### Finding the pressure that gives AlB4As2N3 (Cm) a chosen mean nearest-neighbour distance

We seek the pressure at which AlB4As2N3 (Cm) has a mean nearest-neighbour distance of 1.5872 Å, to within 0.0004 Å, and we use r2SCAN+D3(BJ) in VASP 6.6.1 to find it. The calculations cover only the settings 0, 1, 2, 3 and 4 GPa.

At 0 GPa, the starting point, the calculation yields 1.5893 Å.
The value so far is too high. Since pressure usually brings the atoms closer together, the next run moves to 2 GPa, which gives 1.5849 Å.
From a linear estimate through the last two points, the target lies at about 1.0 GPa. At 1 GPa, the closest available setting, the calculation gives 1.5870 Å.
This lies within the tolerance, and the search ends after three runs.